Pressure needed for a given volume per atom in InAgSO (P3m1)

At what pressure does the volume per atom of InAgSO (P3m1) come to 18.72 Å³, within a tolerance of 0.04 Å³? Calculations with PBEsol in GPAW are used to find out. For this question the available runs cover 0, 1, 2 and 4 GPa only.

A first calculation at 0 GPa returns 19.16 Å³. Given that pressure lowers the volume per atom, a result that is too high calls for a move toward 2 GPa. The run there gives 18.70 Å³. This result lies within the tolerance, and the search ends.